# Dependence of the volume per atom of Ti2N (I4_1/amd) on the biaxial strain in the (001) plane

Calculations with LDA, performed in CP2K, are used to find the biaxial strain in the (001) plane at which Ti2N (I4_1/amd) has a volume per atom of 11.51 Å³, allowing a deviation of 0.05 Å³. Calculations are available only at the settings -3, -1.5, 0, +1.5 and +3 %.

A first calculation at +1.5 % gives a value of 12.29 Å³. It is established that stretching a crystal usually gives it more volume. Since the value so far is too high, the search moved to 0 %, where the calculation gave 12.05 Å³. A linear estimate from the last two results places the target near -3.4 %. The closest setting that can be used is -3 %, and it yields 11.54 Å³. The run at -3 % gives 11.54 Å³, which is close enough to 11.51 Å³. The search ends after three runs.